The thickness of a film with (100) faces that gives VO2 (P4_2/mnm) a chosen mean nearest-neighbour distance

At what thickness of a film with (100) faces does the mean nearest-neighbour distance of VO2 (P4_2/mnm) come to 1.783 Å, within a tolerance of 0.003 Å? Calculations with PET-OMAD-S in UPET are used to find out. For this question the available runs cover 4.6, 6.9, 9.1 and 11.4 Å only.

The search begins at 6.9 Å, where the result is 1.809 Å. Since the result is too high and one run cannot indicate the direction, 9.1 Å is tried next, with the result 1.829 Å. That moved away from the target. Going to the other side, to 4.6 Å, gives 1.782 Å. This result lies within the tolerance, and the search ends.